Using GFN1-xTB in tblite, we calculated the mean nearest-neighbour distance of one candidate at a time, looking among 11 crystals that contain phosphorus for a value of 2.426 Å within 0.003 Å. The known mean atomic mass of each candidate is given below.

| candidate | structure | mean atomic mass (u) |
|---|---|---|
| Al2Ga6As7P | P3m1 | 64.23 |
| Al2GaInP4 | R3m | 45.30 |
| Al2Ga4SbAs4P | C2 | 65.44 |
| Al2GaIn4P7 | R3m | 57.13 |
| Al4As3P | Cm | 45.46 |
| Al2GaAsP2 | I-4m2 | 43.43 |
| AlGa2In3As3P3 | P31c | 69.05 |
| Al3In2P5 | R3m | 46.55 |
| AlGa7As5P3 | Cm | 61.41 |
| In7AsP6 | Cm | 76.04 |
| Ga4As3P | R3m | 66.83 |

For crystals that contain phosphorus, earlier results indicated that a higher mean atomic mass mostly went with a larger mean nearest-neighbour distance. We used this to choose among the candidates.

Starting with Al2Ga4SbAs4P, we found a mean nearest-neighbour distance of 2.456 Å.

Since the last result was too high, a candidate with a lower mean atomic mass was taken. For Al2GaIn4P7 (57.13 u), 2.474 Å was obtained.

The result for Al2GaIn4P7 moved away from the target, against the rule of thumb, so mean atomic mass was not all that counted. The search went on. Since the last result was too high, a candidate with a lower mean atomic mass was taken. For Al3In2P5 (46.55 u), 2.427 Å was obtained.

The value was close enough to 2.426 Å, and the search stopped with this crystal.